This search looks for the pressure that gives Ni5AuSn6 (R-3) a lattice parameter a of 6.734 Å, to within 0.010 Å. Each run is a PBEsol calculation in the unnamed code. Runs can be made at 0, 4, 8 and 12 GPa only.

A first calculation at 0 GPa yields 6.933 Å. So far the value was too high. The search moved to 8 GPa because pressure usually shortens the lattice parameters. This run gave 6.792 Å. A linear estimate from the last two runs puts the target near 11.3 GPa. The closest setting is 12 GPa, which gives 6.735 Å. This is within the tolerance, and the search ended.